Goal: find among 11 films with (001) faces that contain iodine a crystal whose band gap is 2.91 eV, within 0.04 eV. Each candidate was calculated separately with PBE in GPAW 26.7.0. The table below lists the mean nearest-neighbour distance of each candidate, taken from earlier calculations.

```
candidate    crystal structure                     film  mean nearest-neighbour distance (Å)
Cs2KI3(001)                  –  11 Å, Cs at the surface                               3.5976
Rb2KI3(001)                  –  11 Å, Rb at the surface                               3.5937
BaI2(001)                 Pnma                   10.8 Å                               3.4853
KI(001)                      –    8 Å, K at the surface                               3.4625
CsI(001)                     –   8 Å, Cs at the surface                               3.8227
NaI(001)             rock salt                   12.8 Å                               3.2089
SrI2(001)                 Pnma                   17.0 Å                               3.2556
KNa2I3(001)                  –  11 Å, Na at the surface                               3.3250
CsI3(001)                 Pnma                   15.7 Å                               3.1958
TlI(001)                     –   8 Å, Tl at the surface                               3.2190
RbI(001)                     –   8 Å, Rb at the surface                               3.6621
```

Among films with (001) faces that contain iodine, a larger mean nearest-neighbour distance had mostly gone with a larger band gap in earlier results, and we chose candidates accordingly.

The search began with KNa2I3(001). Its band gap was 3.36 eV. This was too high, so a crystal with a smaller mean nearest-neighbour distance came next: CsI3(001), whose mean nearest-neighbour distance is 3.1958 Å. It gave 1.92 eV. A straight line through the last two results put the target at a mean nearest-neighbour distance of about 3.2846 Å. The nearest remaining candidate was SrI2(001) (3.2556 Å), which gave 2.89 eV. This crystal met 2.91 eV, which ended the search after three runs.